The density of Ru2W3Mo (Amm2) is to reach 15.846 g/cm³, within 0.040 g/cm³, by choice of the pressure. Runs use PBEsol in SIESTA. The available settings are limited to 0, 4, 8 and 16 GPa.

The first run, at 0 GPa, gives 15.644 g/cm³.

The value so far is too low. Since pressure raises the density, the next run uses 8 GPa, which gives 16.020 g/cm³.

A straight line through the last two runs reaches the target at about 4.3 GPa. The nearest available setting, 4 GPa, gives 15.836 g/cm³.

This meets the target within the tolerance. The search ends after three runs.